Target minimum optical phonon frequency: a search among crystals of space group I4/mmm that contain gallium

The task is to find a crystal with a minimum optical phonon frequency of 94 cm⁻¹, within 5 cm⁻¹, among 9 crystals of space group I4/mmm that contain gallium. Calculations run one by one with PET-MAD-S 1.6 in UPET.

The following table gives the volume per atom of each candidate. All values come from earlier calculations.

```
candidate  volume per atom (Å³)
TiGa3                    15.444
TaGa3                    15.453
NbGa3                    15.659
Sc2GaN3                  10.777
Ga3W                     14.916
V2Ga                     13.749
GaCu2                    12.548
GaPb4                    29.007
Ga2TeS2                  20.067
```

Known trend for crystals of space group I4/mmm that contain gallium: as volume per atom rises, minimum optical phonon frequency mostly falls. The choice of candidates follows this. The first candidate is Ga3W. Its minimum optical phonon frequency comes out as 115 cm⁻¹. The value is too high, so the search moves to a larger volume per atom. NbGa3 has 15.659 Å³, and its result is 93 cm⁻¹. This crystal fits. The search is complete after two runs.